Minimum direct gap among crystals of space group R3

To find which of 9 crystals of space group R3 came to a minimum direct gap of 1.19 eV, within 0.10 eV, candidates were calculated singly in CP2K 2026.2 with LDA. The calculations used structures previously relaxed with PBEsol. The mean atomic mass was already known for each candidate and is listed below.

| candidate | mean atomic mass (u) |
|---|---|
| Ga2InBiO6 | 55.9 |
| MgZnGeSnO6 | 37.7 |
| InCo3O6 | 38.8 |
| MgCdSn2O6 | 47.0 |
| ScAlGaInO6 | 35.2 |
| YScGa2O6 | 36.9 |
| Y2AlGaO6 | 37.1 |
| MgCdGeSnO6 | 42.4 |
| YSc2AlO6 | 30.2 |

In earlier results for crystals of space group R3, those with a higher mean atomic mass tended to have a smaller minimum direct gap. Candidates were chosen with this in mind.

1. InCo3O6 was calculated first. Its minimum direct gap was 0.46 eV.
2. Too low. The search moved to a lower mean atomic mass and chose ScAlGaInO6, at 35.2 u, which gave 3.01 eV.
3. The straight line through the last two points reached the target at a mean atomic mass near 37.8 u. The next candidate was therefore MgZnGeSnO6, whose mean atomic mass is 37.7 u. It gave 2.32 eV.

The search stopped at this point. Its guiding rule, applied to the results obtained so far, pointed to a mean atomic mass between 37.7 u and 38.8 u. No untried candidate had a mean atomic mass in that interval. The nearest value found was 0.46 eV, for InCo3O6.